## Setting the uniaxial stress of AlMo4C3 (P6_3/mmc) by strain along [11-20] under uniaxial stress

The uniaxial stress of AlMo4C3 (P6_3/mmc) depends on the strain along [11-20] under uniaxial stress. Target: -4.9 GPa, tolerance 0.2 GPa. Each run is an r2SCAN calculation in VASP. We can run at -3, -1.5, +1.5 and +3 % and at no other setting.

We begin at +1.5 % and get 3.5 GPa.

It is known that more stretching needs more tensile stress. The value is too high, so -1.5 % is the next setting. It gives -4.5 GPa.

Moving the right way, but not yet there. Next run: -3 %. It gives -4.9 GPa.

That meets the target of -4.9 GPa within the tolerance. No further runs are needed.